For AlGa3O6 (R3), we look for the biaxial strain in the (0001) plane at which the electronic permittivity comes to 4.175, allowing 0.020 either way. We use PBE in VASP 6.6.1 for each calculation. One practical point before we go on: calculations can be done only at -1.5, 0, +1.5 and +3 %.

The calculation at 0 % comes first and gives 4.127. That is too low, and one run alone does not tell us which way to go, so we make a second run at +3 %. It gives 4.345. Between 0 % and +3 % the value passes the target, so we run at +1.5 % next and get 4.225. So the search ends without a match. The target, 4.175, lies between the results of the neighbouring settings 0 % and +1.5 %, and neither is close enough. Of the two, 0 % comes closest with 4.127. If we join the two results with a straight line, it crosses the target at about +0.7 %.